Which of 14 crystals that contain aluminium has a Young's modulus of 118.8 GPa, within 3.0 GPa? To find out, I calculated the Young's modulus for one candidate at a time. I used SevenNet-0 in SevenNet.

The next table shows one value per candidate. It is the formation energy, taken from earlier calculations.

| candidate | structure | formation energy (eV/atom) |
|---|---|---|
| Al7As6P | R3m | -0.52 |
| AlCo2Ag | P-6m2 | 0.10 |
| YSc2AlO6 | P-6m2 | -3.25 |
| ScTiAlBiO6 | R3 | -2.59 |
| Al2GaBAs3N | Amm2 | -0.29 |
| TiTa2Al9 | C2/m | -0.35 |
| AlInCo2Cu2 | P3m1 | 0.15 |
| TiTaNbAl9 | Fmm2 | -0.38 |
| AlGaIn2O6 | Cm | -1.93 |
| Ta2NbAl9 | C2/m | -0.35 |
| Al5Cu4Ag | Cm | -0.18 |
| Al5Co2Rh3 | C2/m | -0.91 |
| LuAl2BiO6 | P4/mmm | -2.61 |
| TaAlRu2 | P4/mmm | -0.64 |

The choice of candidate follows earlier results. For crystals that contain aluminium, the Young's modulus mostly falls as the formation energy rises.

1. The first candidate is AlInCo2Cu2. Its Young's modulus comes out as 112.2 GPa.
2. The last result is below the target. So I looked for a lower formation energy. AlCo2Ag has a formation energy of 0.10 eV/atom and gives 118.9 GPa.

The result lies within the tolerance. This crystal is the answer, found after two runs.